Calculations with MACE-MPA-0 in MACE are used to find which of 12 crystals of space group R3m has a Young's modulus of 100 GPa to within 4 GPa, treating one candidate at a time.

The following table gives, for each candidate, the mean nearest-neighbour distance taken from earlier calculations.

```
candidate,mean nearest-neighbour distance (Å)
Al4Ga3As7,2.4773
CrAgSeS,2.4695
AlCoCu2,2.5058
Zn5Te2SeS2,2.4660
BaSrHf6O12,2.1444
Hf2Ti2N3,2.1715
Be3HgTe2S2,2.3364
CdHg4TeS4,2.6227
PtPbTeS,2.7377
Mg2Zn2CdS5,2.4099
Ga2CdO4,1.9706
Sn4SeS7,2.6051
```

Among crystals of space group R3m, earlier results indicate that a larger mean nearest-neighbour distance mostly goes with a lower Young's modulus. The search uses this as a guide.

The first crystal taken up is BaSrHf6O12, and its Young's modulus is found to be 70 GPa.

This is below the target, so a crystal with a smaller mean nearest-neighbour distance is taken next. The choice is Ga2CdO4, whose mean nearest-neighbour distance is 1.9706 Å, and it gives 101 GPa.

With this result inside the tolerance, the search identifies this crystal as the one sought.